# Finding a target work function among films that contain tellurium

Calculations with PBEsol in VASP are used to identify which of 16 films that contain tellurium reaches a work function of 4.760 eV, within 0.040 eV, by taking the candidates one at a time.

The table below lists, for each candidate, the mean nearest-neighbour distance obtained in earlier calculations.

```
candidate	crystal structure	film	mean nearest-neighbour distance (Å)
SnPb2Te2Se(10-10)	P-3m1	3.8 Å	2.905
Li2GaPTe(110)	P4/mmm	7.6 Å	2.523
ZnCoTe2(10-10)	P-3m1	7.3 Å	2.580
PtTe(10-11)	R-3m	6.8 Å	2.586
Pd2TeSe3(100)	P2_1	6.3 Å	2.522
WSnTe2S2(110)	Imm2	16.1 Å	2.523
In2TeSe(11-20)	R-3m	6.4 Å	2.878
CrAgTeSe(11-20)	R3m	8.6 Å	2.465
HgTe(100)	I-4m2	5.9 Å	2.977
GaIn2Te2Se(11-20)	P3m1	4.2 Å	2.730
Ni2TeS(11-20)	–	8 Å, S at the surface	2.375
SnPb2TeSe2(010)	Immm	19.6 Å	2.968
PdPtTe2(11-20)	P-3m1	8.4 Å	2.672
KNdTe2(11-20)	R-3m	4.6 Å	3.111
PdTeSe(11-20)	P3m1	9.8 Å	2.504
NiTe(10-10)	NiAs type	10.3 Å	2.567
```

For films that contain tellurium, earlier results suggest that the mean nearest-neighbour distance and the work function tend to move in opposite directions: a larger mean nearest-neighbour distance mostly comes with a smaller work function. This guides the choice of candidates.

We start with Ni2TeS(11-20), for which the calculation gives 5.180 eV. Since the value lies above the target, we turn to a crystal with a larger mean nearest-neighbour distance, namely PdPtTe2(11-20) with 2.672 Å, and obtain 4.747 eV. With that, the search is over, since this crystal matches the target within the tolerance after two runs.